This search looks for the biaxial strain in the (001) plane that brings the strain normal to the plane of GaIn3As2P2 (Cm) to -1.04 %, to within 0.20 %, using PBE calculations in VASP 6.6.1. Calculations can be performed at -2, -1, +1 and +2 % only.

The search starts at -1 %, where the result is 0.83 %. The result is too high, and because a crystal that is stretched in a plane usually gets thinner across it, the search moves to +2 %. This run gives -1.70 %. The linear estimate from the last two runs is about +1.2 %. The run at +1 %, the closest available setting, gives -0.90 %. This is within the tolerance of the target, and the search ends after three runs.